### A search of crystals of space group Cmm2 for a prescribed bulk modulus

Calculations with PBEsol in the unnamed code are used to find, among 10 crystals of space group Cmm2, one with a bulk modulus of 178.55 GPa within 8.00 GPa. Each calculation treats a single candidate. The following table lists the candidates together with their volume per atom, taken from earlier calculations.

| candidate | volume per atom (Å³) |
|---|---|
| HfSiGe2O8 | 9.80 |
| Nb2VWO8 | 11.05 |
| TaNbW2 | 16.51 |
| Ba3HfTi2O9 | 13.28 |
| TaWMo2 | 15.92 |
| MgCd3Se2S2 | 25.81 |
| Mg2BiSb3O12 | 11.69 |
| Zn2Cd3Hg3Se8 | 26.81 |
| Cs3Rb3IBr2Cl3 | 35.05 |
| SiGe2PbO8 | 10.08 |

Among crystals of space group Cmm2, a larger volume per atom has mostly gone with a lower bulk modulus in earlier results, and the choice is made accordingly.

For Nb2VWO8, the first candidate, the calculation gives 255.28 GPa. Since the value is too high, the search moves to a larger volume per atom and takes TaNbW2 (16.51 Å³), which yields 252.91 GPa. Too high a result calls for a larger volume per atom. The candidate MgCd3Se2S2, at 25.81 Å³, gives 55.15 GPa. The search ends without a match. Judging by the results so far and by the rule that guided the search, the wanted crystal should have a volume per atom between 16.51 Å³ and 25.81 Å³, yet none of the untried candidates falls in that interval. The closest result was that of TaNbW2, at 252.91 GPa.